# Finding the pressure that gives Ag (hcp) the wanted lattice parameter a

At which pressure does the lattice parameter a of Ag (hcp) reach 2.8186 Å, within 0.0020 Å? We answer this with calculations using PBEsol in the unnamed code. The available settings are 0, 1.5, 3 and 4.5 GPa, and runs can only be done at these values.

We start at 0 GPa and get 2.8505 Å.

The value so far is too high. Since pressure usually shortens the lattice parameters, the next run uses 3 GPa, and it gives 2.8287 Å.

A straight line through the last two runs reaches the target at about 4.4 GPa. The nearest setting available is 4.5 GPa, and it gives 2.8189 Å.

This falls within the tolerance, so the search is finished.